### Adjusting share of P replaced by N to reach a given volume per atom in BP (zinc blende)

The share of P replaced by N that brings the volume per atom of BP (zinc blende) to 11.831 Å³ ± 0.300 Å³ is sought, using GFN1-xTB in tblite 0.8.0. Runs are possible only at 0, 33.3, 66.7 and 100 %.

A first calculation at 66.7 % yields 7.784 Å³.

The value is below target. To find the direction, the next run is at 33.3 %: 9.739 Å³.

Right direction, too short a step. At 0 % the result is 11.968 Å³.

The target is met within the tolerance, which ends the search.